Aim: find the strain along [001] under uniaxial stress at which BeS (zinc blende) has a mean nearest-neighbour distance of 2.1096 Å (tolerance 0.0006 Å). Method: PBE, run in the unnamed plane-wave code. The available settings are -3, -2, -1 and 0 %. No runs are possible between or beyond them.

First run at 0 %: 2.1114 Å. The result is too high, and stretching a crystal usually moves its atoms apart. Moved to -2 % accordingly, which gives 2.1057 Å. From a linear estimate the target lies at about -0.6 %. The run at -1 %, as near as is available, gives 2.1084 Å. No setting meets the tolerance. -1 % and 0 % are neighbours and the target of 2.1096 Å lies between their results, but neither is close enough. Closest is -1 %, at 2.1084 Å. A straight line between the two reaches the target at about -0.6 %.